Here the question is which of 11 crystals of space group I4/mmm gives a density of 7.512 g/cm³. A deviation of 0.200 g/cm³ is allowed. The density is calculated candidate by candidate, using PET-OMAD-S in UPET 0.3.1.

The mean atomic mass is already available for all candidates. The table gives it.

\begin{tabular}{lr}
\hline
candidate & mean atomic mass (u) \\
\hline
Ba2HfTe4 & 138 \\
Ca2As & 52 \\
LuOs2Si2 & 122 \\
V2Se5 & 71 \\
TiMo2 & 80 \\
Na3Sn & 47 \\
Li2Zn & 26 \\
Sr4As2O & 74 \\
Ca3V2O7 & 28 \\
In2CuSn2 & 106 \\
Zr2TiC3 & 44 \\
\hline
\end{tabular}

Earlier results cover crystals of space group I4/mmm. In them, the density is mostly higher where the mean atomic mass is higher. This helps decide which candidate to try.

1. The search begins with TiMo2. The density is 8.653 g/cm³.
2. Too high. The next candidate needs a lower mean atomic mass. That is V2Se5, at 71 u. Its result is 3.553 g/cm³.
3. A linear estimate from the last two results gives a mean atomic mass of about 78 u. Sr4As2O is nearest among those left. Its mean atomic mass is 74 u, and it gives 4.588 g/cm³.

In all, three runs were made. None of them gave the wanted crystal. By the rule that guided the search, its mean atomic mass should be between 74 u and 80 u. No untried candidate has a mean atomic mass in that range. The closest value, 8.653 g/cm³, was found for TiMo2.